**How to tune the minimum direct gap of GaInO3 (Cm) through the strain along [001] under uniaxial stress**

Our goal is a minimum direct gap of 1.287 eV for GaInO3 (Cm), within 0.008 eV, and the setting we can change is the strain along [001] under uniaxial stress. We find it by running PBE calculations in VASP. The crystal structures used here were relaxed beforehand with a different method, PBEsol. Only the following settings are open to us for calculations: -1.6, -0.8, 0, +0.8 and +1.6 %. Any answer must come from one of these.

We begin at 0 %. This first run gives 1.329 eV. We are too high so far. A single run does not show which way to go, so a second run at -0.8 % is needed. It gives 1.373 eV. If we draw a straight line through the last two results, it meets the target at roughly +0.76 %. We take the closest available setting, +0.8 %, and get 1.288 eV. This is close enough to the target of 1.287 eV, so the search ends after three runs.